This search covers 12 crystals that contain rhenium. The target is a mean nearest-neighbour distance of 2.4464 Å, within 0.0070 Å. We run r2SCAN+D3(BJ) in VASP for one candidate at a time. The mean atomic mass of each candidate is already known. It is listed below.

| candidate | structure | mean atomic mass (u) |
|---|---|---|
| ReSeS | P-6m2 | 99.1 |
| ReTeS | P6_3mc | 115.3 |
| NbReTe2S2 | P-6m2 | 99.7 |
| TaReW2S8 | P2/m | 82.6 |
| TaReTe2S2 | P-6m2 | 114.4 |
| ReWTe2Se2 | P3m1 | 130.5 |
| ReMoSe2S2 | P-6m2 | 84.0 |
| ReMoS4 | Pmmn | 68.4 |
| Hf2ReWSe3S5 | Pm | 93.7 |
| Ta2ReSe4S2 | P3m1 | 103.1 |
| Nb3ReS8 | P-6m2 | 60.1 |
| VReTe2S2 | P-6m2 | 92.7 |

Which candidate comes next? For crystals that contain rhenium, earlier results help. A higher mean atomic mass there mostly means a larger mean nearest-neighbour distance. The first candidate is NbReTe2S2. The calculation gives 2.5952 Å. The result is too high. Next comes a crystal with a lower mean atomic mass. We take Nb3ReS8 (60.1 u) and get 2.4465 Å. So this crystal is the one we wanted. We stop.